### Searching films that contain aluminium for a target ionisation energy

Among 12 films that contain aluminium, one with an ionisation energy of 4.65 eV to within 0.10 eV is sought. Each candidate in turn is calculated with WC in SIESTA. The geometries come from an earlier relaxation with PBEsol.

Previous calculations provide the band gap for all candidates.

| candidate | crystal structure | film | band gap (eV) |
|---|---|---|---|
| Ga3AlAs4(11-20) | P3m1 | 10.0 Å | 1.31 |
| Al5GaN6(10-10) | P31m | 14.1 Å | 3.04 |
| Al2SbP(11-20) | P3m1 | 4.1 Å | 1.67 |
| Al2O3(0001) | R-3c | 8.7 Å | 5.03 |
| AlGa2P2N(11-20) | P3m1 | 3.6 Å | 2.16 |
| ScAlN2(11-20) | R-3m | 9.1 Å | 0.82 |
| Sc3Al2N5(010) | Immm | 6.6 Å | 0.84 |
| Al2TeC(11-20) | R3m | 3.6 Å | 1.41 |
| AlHO2(010) | Pnma | 5.7 Å | 4.46 |
| AlInO3(100) | C2/m | 12.6 Å | 2.47 |
| AlB2N3(100) | I-4m2 | 8.1 Å | 1.49 |
| AlGaSbAs(11-20) | P3m1 | 6.3 Å | 0.48 |

The choice of candidates rests on earlier results for films that contain aluminium: in these, a larger band gap usually comes with a higher ionisation energy.

1. For Al2O3(0001), the first candidate, the calculated ionisation energy is 6.79 eV.
2. Too high a result calls for a smaller band gap. The choice falls on AlGa2P2N(11-20), whose band gap is 2.16 eV, and it gives 5.69 eV.
3. The result is too high. The next candidate therefore has a smaller band gap: ScAlN2(11-20), at 0.82 eV, which gives 3.59 eV.
4. A straight line through the last two results puts the target at a band gap of about 1.50 eV. Among the crystals left, AlB2N3(100) comes nearest, with 1.49 eV, and it gives 5.45 eV.
5. By a linear estimate, a band gap of about 1.20 eV should meet the target. Among the remaining crystals, Ga3AlAs4(11-20) lies nearest with 1.31 eV. Its result is 5.16 eV.
6. The value exceeds the target, so the search moves to a smaller band gap, taking Sc3Al2N5(010) (0.84 eV). Its result is 3.78 eV.

Across six runs, the search narrowed the band gap of the wanted crystal to the interval from 0.84 eV to 1.31 eV, as the results and the guiding rule require. The candidate list holds no untried crystal in that interval, and the search ends without a result. The closest value obtained was that of Ga3AlAs4(11-20), 5.16 eV.